A target longitudinal speed of sound among crystals of space group Pm-3m

This search looks for a longitudinal speed of sound of 4.5 km/s, within 0.1 km/s, among 10 crystals of space group Pm-3m. Each candidate is calculated in turn with HSE06 in the unnamed code.

Previous calculations provide the volume per atom for all candidates. The table below collects them.

| candidate | volume per atom (Å³) |
|---|---|
| CdPb3S4 | 25.11 |
| HfNb3CN3 | 10.90 |
| La3ScO | 26.99 |
| Al3InSe4 | 21.45 |
| Sc3ZnO | 16.50 |
| Ta3NbB4 | 12.01 |
| Al8CoNi3 | 14.86 |
| La3InO | 26.17 |
| Ba3GaO | 32.19 |
| Ti3AlC | 14.25 |

Earlier results for crystals of space group Pm-3m show that a larger volume per atom mostly goes with a lower longitudinal speed of sound. This trend guides the choice of candidates.

Our first candidate, Ba3GaO, yields 3.3 km/s. Since the value is below the target, we try La3ScO, with a smaller volume per atom of 26.99 Å³. This gives 4.1 km/s. The last two results define a straight line. It meets the target at a volume per atom of roughly 24.39 Å³. We take CdPb3S4 (25.11 Å³), the nearest candidate left, and obtain 3.8 km/s. The result for CdPb3S4 moved away from the target, against the rule of thumb. The volume per atom is therefore not the only factor. The search continues. Since the value is below the target, we try Al3InSe4, with a smaller volume per atom of 21.45 Å³. This gives 4.5 km/s. The search is complete after four runs, as this crystal meets the target within the tolerance.